The mean nearest-neighbour distance is to be 3.298 Å, within 0.040 Å, for one of 8 crystals that contain chlorine. Candidates are calculated singly with PBE, using Quantum ESPRESSO.

The mean atomic mass, already known for each candidate, is listed below.

| candidate | mean atomic mass (u) |
|---|---|
| Ca2NCl (P-3m1) | 32 |
| Rb4Br3Cl (Pm-3m) | 77 |
| CsRbPtCl6 (F-43m) | 70 |
| BaSrCl2F2 (Imma) | 56 |
| Li4ClF3 (Pm-3m) | 15 |
| Li2NCl (P-6m2) | 16 |
| CsPbI2Cl (P4/mmm) | 126 |
| Ba3CaCl8 (Pm-3m) | 61 |

Among crystals that contain chlorine, a higher mean atomic mass has mostly gone with a larger mean nearest-neighbour distance in earlier results, and we use this to choose.

Starting with Li2NCl, the calculated mean nearest-neighbour distance is 2.134 Å.

The result is too low, so a crystal with a higher mean atomic mass comes next: CsPbI2Cl, with a mean atomic mass of 126 u. It gives 3.287 Å.

The result agrees with the target of 3.298 Å within the tolerance, so this is the crystal sought.